Biaxial strain in the (0001) plane as a handle on the in-plane stress of Ba3CaNb2O9 (P6_3/mmc)

I looked for the biaxial strain in the (0001) plane that brings the in-plane stress of Ba3CaNb2O9 (P6_3/mmc) to −2.23 GPa, within 0.40 GPa, using r2SCAN in VASP. Keep in mind that runs are only possible at -2, -1, +1 and +2 %, so the answer has to be one of those settings.

At +2 %, the first calculation comes out at 3.84 GPa. As the value is too high and more stretching needs more tensile stress, the search shifts to −1 %. That run gave −2.09 GPa. Good enough, as it's inside the tolerance, and the search ends there.